Target volume per atom for ZrTiSi3Ge (C2) through adjustment of the biaxial strain in the (001) plane

Using LDA in GPAW, we look for the biaxial strain in the (001) plane at which the volume per atom of ZrTiSi3Ge (C2) equals 15.419 Å³ to within 0.050 Å³. Keep in mind that calculations can be run only at -2, -1, 0, +1 and +2 %, so the answer has to be one of these settings.

We start at 0 % and obtain 15.149 Å³. The result so far is too low, and stretching a crystal usually gives it more volume. On that basis the search continues with +2 %, which returns 15.667 Å³. A linear estimate from the last two runs puts the target near +1.0 %. We run at +1 %, the closest setting available, and get 15.407 Å³. This meets the target of 15.419 Å³ within the tolerance, so no further runs are needed.